### Finding a crystal with a set ionisation energy among sheets that contain antimony

Which of 16 sheets that contain antimony has an ionisation energy of 5.417 eV, within 0.040 eV? Candidates are calculated one at a time, using PBE in CP2K.

Earlier calculations supply the mean nearest-neighbour distance for each candidate. The table below gives them.

```
candidate,mean nearest-neighbour distance (Å)
Bi4Sb2S9,2.7569
Bi4Sb2Te9,3.0984
Bi3SbTe6,3.0049
GeSb2Te4,3.0053
Sb4Te3Se3,2.9270
Sb2Te2Se,3.0233
GeSnSb4Se8,2.8426
GeSnSb4Te6Se2,2.9492
Sb2O3,2.0239
ScSbTe2Se,2.8790
GeSnSb4Te8,3.0428
BiSb3Se6,2.8344
GeBiSbSe4,2.7513
Bi4Sb2Se9,2.8922
BiSb3Te4S2,2.9747
GeSnSb4Te2Se6,2.8822
```

The choice is guided by earlier results for sheets that contain antimony. There, a larger mean nearest-neighbour distance usually means a lower ionisation energy. First up: Bi3SbTe6, with a calculated ionisation energy of 5.152 eV. The result is too low. Next is GeSnSb4Se8, with a smaller mean nearest-neighbour distance (2.8426 Å). It gives 5.414 eV. The result matches 5.417 eV. This crystal is the answer.